**Finding the thickness of a film with (11-20) faces at which MgZn3S4 (P3m1) reaches a given band gap**

At which thickness of a film with (11-20) faces does the band gap of MgZn3S4 (P3m1) reach 2.84 eV, within 0.02 eV? PBEsol calculations in VASP answer this. Calculations are available only at the following settings: 3.8, 5.7, 7.7 and 9.6 Å.

The search begins at 9.6 Å, with a result of 2.72 eV. A value that is too low at an extreme setting leaves one direction open. The search moves to 5.7 Å, which gives 2.89 eV. The runs at 5.7 Å and 9.6 Å lie on either side of the target. At 7.7 Å, in between, the value is 2.83 eV. This is within the tolerance, which ends the search after three runs.